Goal: a lattice parameter a of 5.14 Å for SrTiAl2O6 (R32), within 0.01 Å, by varying the pressure. All runs use rSCAN in GPAW 26.7.0. The available settings are 0, 2.5, 5 and 7.5 GPa. Runs at other settings are not possible.

The search starts at 2.5 GPa with a result of 5.18 Å.

It is known that pressure usually shortens the lattice parameters. As the value so far is too high, 7.5 GPa is chosen next and yields 5.14 Å. The result lies within the tolerance of the target, and the search stops after two runs.